The volume per atom of PtS (P4_2/mmc) is to be brought to 18.28 Å³, within 0.03 Å³, by a suitable choice of biaxial strain in the (001) plane. The calculations use PET-OMAD-S in UPET. For this question the available settings are -1.5, -0.75, 0, +0.75 and +1.5 %. No other values can be computed.

The result of the first run, at -1.5 %, is 17.99 Å³.

Here the value is too low, and stretching a crystal usually gives it more volume. This points to -0.75 % as the next setting, which yields 18.14 Å³.

Drawing a straight line through the two latest points puts the target at roughly -0.05 %. At 0 %, the nearest available setting, the result is 18.29 Å³.

This is within the tolerance of the target, so the search ends after three runs.